Tuning the minimum direct gap of Li2S (antifluorite) through the biaxial strain in the (110) plane

We want to find the biaxial strain in the (110) plane at which the minimum direct gap of Li2S (antifluorite) reaches 5.788 eV, within 0.030 eV. To answer this, we run G0W0@LDA calculations in ABINIT. The crystal structures were not relaxed with the same method. That step had already been done with PBE. Keep in mind that runs are possible at 0, +1.2, +2.4 and +3.6 % and at no other settings.

We start with 0 % and obtain 6.002 eV. Too high at the first, end-of-range setting. That leaves settings on one side only. The next, +2.4 %, gives 5.705 eV.

A straight line through the last two runs reaches the target at about +1.7 %. The nearest setting available is +1.2 %, which gives 5.857 eV. Between +1.2 % and +2.4 % there is no further setting to try, and the target of 5.788 eV sits between their results without either one being close enough. We therefore report +1.2 %, whose result of 5.857 eV is the closer one. If the value changed linearly between the two, the target would be reached at about +1.7 %.